PBE+D3(BJ) calculations in GPAW locate the biaxial strain in the (0001) plane that gives VWSe2S2 (P3m1) a mean nearest-neighbour distance of 2.428 Å, within 0.002 Å. We can run calculations only at -2, -1, 0, +1 and +2 %.

The search begins at -2 %, which gives 2.405 Å. The current result is too low, and stretching a crystal usually moves its atoms apart. The search therefore tries -1 % next and obtains 2.412 Å.

A linear estimate from the last two results points to roughly +1.3 %, so the next run goes to +1 %, the closest available setting, and returns 2.427 Å. The result lies within the tolerance, which ends the search after three runs.